The Drude plasma energy of Rh (fcc) as a function of biaxial strain in the (001) plane, with a search for a target value

For Rh (fcc), I want the biaxial strain in the (001) plane that puts the Drude plasma energy at 10.176 eV, within 0.010 eV. The runs use PBEsol in FLEUR. The available settings are -1.6, -0.8, 0, +0.8 and +1.6 %, and I have no runs between them.

The run at −1.6 % comes first and gives 10.374 eV. At the extreme setting used first, the computed value is too high. The remaining settings lie on a single side, and −0.8 % is taken next. It gives 10.300 eV. Drawing a straight line through the last two results, I expect the target at about +0.54 %. At +0.8 %, the nearest setting, I get 10.180 eV. With this, the search is done. The result is within the tolerance, and it took three runs.